# Locating a prescribed mean nearest-neighbour distance among crystals that contain carbon

Of 8 crystals that contain carbon, one with a mean nearest-neighbour distance of 2.2642 Å, within 0.0100 Å, is sought. Each candidate is calculated in turn with PET-MAD-S 1.6 in UPET.

The table gives the known mean atomic mass of each candidate.

| candidate | mean atomic mass (u) |
|---|---|
| Ti2NbCN2 (I4/mmm) | 38 |
| Si4GeC3 (Cm) | 28 |
| Si6Ge5C (P31m) | 45 |
| TiNbCN (I-4m2) | 42 |
| TaGeSnC (P3m1) | 96 |
| ZrHf4CN4 (R3m) | 87 |
| Hf3Nb5C2N6 (Amm2) | 69 |
| Si5PbC6 (Cm) | 35 |

In earlier results for crystals that contain carbon, the mean nearest-neighbour distance is mostly larger where the mean atomic mass is higher. This is used to select among the candidates.

Starting with Si4GeC3, the mean nearest-neighbour distance comes out as 1.9502 Å. Too low. Next candidate, higher in mean atomic mass: ZrHf4CN4 (87 u), with 2.2690 Å. The target is 2.2642 Å, and this crystal meets it. Total: two runs.